**Search among crystals that contain nickel for a given transverse speed of sound**

Task: among 9 crystals that contain nickel, find one with a transverse speed of sound of 2.084 km/s, within 0.030 km/s. Method: EAM. Program: LAMMPS 22 Jul 2025. One candidate per run. Known values of volume per atom from earlier calculations are given in the table for each candidate.

| candidate | volume per atom (Å³) |
|---|---|
| NiCu2Pt (Pmm2) | 11.77 |
| Fe2Ni4PdPt (Amm2) | 11.91 |
| Co3Ni2Cu3 (P2/m) | 11.31 |
| AlNiWMo (F-43m) | 15.45 |
| CoNi2Cu (R-3m) | 11.18 |
| FeNi2 (Pmmm) | 10.45 |
| FeCo2Ni4Cu (Pmm2) | 11.16 |
| Fe3Ni8Pt (Pmmm) | 11.23 |
| NiPd3 (C2/c) | 14.02 |

For crystals that contain nickel, earlier results link volume per atom and transverse speed of sound. A larger volume per atom mostly comes with a lower transverse speed of sound. The choice below follows this.

First candidate: CoNi2Cu. Its transverse speed of sound comes out at 2.892 km/s. This is too high. The next choice is NiPd3, whose volume per atom is larger, at 14.02 Å³. It gives 2.141 km/s. The result is too high. Next is a crystal with a larger volume per atom: AlNiWMo, with 15.45 Å³. It gives 2.092 km/s. This crystal is the one sought. The search ends.